**Finding the thickness of a film with (11-20) faces at which Al2SbP (P3m1) attains a chosen surface energy**

At what thickness of a film with (11-20) faces does Al2SbP (P3m1) reach a surface energy of 0.448 J/m², within 0.006 J/m²? I addressed this with a series of PET-OMat-S calculations in UPET. Calculations can be carried out only at the following settings: 6.1, 10.2, 14.3 and 18.4 Å.

The first run, at 14.3 Å, gave 0.421 J/m². With the result below the target and no direction yet known, I tried 6.1 Å next, which gave 0.523 J/m². I next ran at 10.2 Å, between 6.1 Å and 14.3 Å, whose results bracket the target. This gave 0.448 J/m². The result agrees with the target within the tolerance, and the search was complete after three runs.